The task is to find out at which pressure the lattice parameter b of Pt2SiGe (Pm) equals 3.6216 Å, within 0.0020 Å, using calculations with PBEsol in the unnamed code. Only the settings 0, 2, 4 and 6 GPa can be used for the runs, so we have to pick from this list.

Our first run is at 0 GPa. It gives 3.6349 Å. So far the value is too high. Here some physics helps: pressure usually shortens the lattice parameters. Following that, we try 4 GPa and get 3.6081 Å. The linear estimate from the last two runs is about 2.0 GPa. The closest setting we can use is 2 GPa, which gives 3.6213 Å. This falls within the tolerance, so the search is finished.